This search looks for the pressure that brings the volume per atom of Al4In2BiAs4P (P3m1) to 23.3 Å³, with a tolerance of 0.1 Å³, using PBEsol calculations run in the unnamed code. The calculations are restricted to the following settings: 0, 1.5, 3, 4.5 and 6 GPa.

Starting at 0 GPa, we obtain 25.3 Å³. Because pressure lowers the volume per atom, a result that is too high tells us which side of the range to try next. We therefore choose 1.5 GPa and obtain 24.7 Å³. Drawing a straight line through the two most recent points gives roughly 5.0 GPa for the target. The closest setting we can use is 4.5 GPa, and it yields 23.7 Å³. From a straight line through the latest two values, the target falls at roughly 5.7 GPa. Running the nearest setting, 6 GPa, gives 23.3 Å³. Since this matches the target of 23.3 Å³ within the tolerance, no further runs are needed.